Question: which pressure gives Al2Ga3Sb5 (R3m) a mean nearest-neighbour distance of 2.6142 Å, to within 0.0040 Å? Runs with UPET 0.3.1 at the PET-OMat-S+D3(BJ) level settle it. We can run at 0, 1.5, 3 and 6 GPa and at no other setting.

At 0 GPa, the starting value is 2.6570 Å. The value so far is too high. Since pressure usually brings the atoms closer together, the next setting is 1.5 GPa, which gives 2.6328 Å. From a straight line through the last two runs, the estimate is 2.7 GPa. The run at 3 GPa, nearest to it, gives 2.6116 Å. This lies close enough to the target of 2.6142 Å, and the search is complete after three runs.